The question addressed here is which of 9 crystals that contain aluminium reaches a mean nearest-neighbour distance of 2.52 Å, allowing a deviation of 0.02 Å. Candidates were calculated singly with PBE+D3(BJ) in GPAW. Each candidate is listed below together with its known mean atomic mass.

| candidate | structure | mean atomic mass (u) |
|---|---|---|
| AlSn | WC type | 72.8 |
| AlInO3 | R3m | 38.0 |
| Al2Au | antifluorite | 83.6 |
| Al2SbAs | P-4m2 | 62.7 |
| AlSn | C2/m | 72.8 |
| AlP | zinc blende | 29.0 |
| NbAlAs2Br2 | Pm | 71.6 |
| Al2Te3 | P-3m1 | 87.4 |
| VAlSe4 | P2/m | 65.6 |

In earlier results for crystals that contain aluminium, crystals with a higher mean atomic mass have mostly shown a larger mean nearest-neighbour distance. This observation is used to choose among the candidates.

Starting with Al2Au, the result is 2.60 Å. The next candidate is AlSn (WC type), selected for its lower mean atomic mass of 72.8 u, since the previous value was too high. Its result is 2.90 Å. With AlSn (WC type), the result departed from the target despite the rule of thumb. Other factors besides the mean atomic mass evidently play a part, and the search goes on. To lower the result, a candidate with a lower mean atomic mass is needed. AlInO3, at 38.0 u, gives 1.95 Å. Linear estimate from the last two results: a mean atomic mass of about 58.9 u. The closest remaining candidate is Al2SbAs, at 62.7 u. It gives 2.53 Å. This is the crystal that was looked for, and the search concludes after four runs.